Searching crystals that contain silver for a target longitudinal speed of sound

Goal: a longitudinal speed of sound of 3.375 km/s ± 0.050 km/s among 13 crystals that contain silver. Candidates are calculated one by one (PET-OMAD-S, UPET).

Candidates with their known mean atomic mass:

| candidate | structure | mean atomic mass (u) |
|---|---|---|
| Ag2F | CdI2 type | 78.2 |
| Ag4Au | R-3m | 125.7 |
| CdAgSb | half-Heusler | 114.0 |
| Ag2W3O9 | P-3m1 | 65.1 |
| InAg | P6/mmm | 111.3 |
| KAgO | I4/mmm | 54.3 |
| AlCuAg | half-Heusler | 66.1 |
| BaMgAgGe2 | I-4m2 | 83.0 |
| ScAgSn | half-Heusler | 90.5 |
| Mg4AgAu3 | Im-3m | 99.5 |
| Mg4AgAu3Sb4 | P-43m | 106.9 |
| Ag3PS4 | I-42m | 60.4 |
| RbAg2I3 | Cmcm | 113.7 |

In earlier results for crystals that contain silver, mean atomic masses and longitudinal speeds of sound mostly move in opposite directions, a higher mean atomic mass going with a lower longitudinal speed of sound. This guides the choice.

Mg4AgAu3 comes first and yields 3.587 km/s.

Above the target, so a higher mean atomic mass is needed: InAg, at 111.3 u, gives 3.389 km/s.

This matches 3.375 km/s within the tolerance, so this crystal is the one looked for.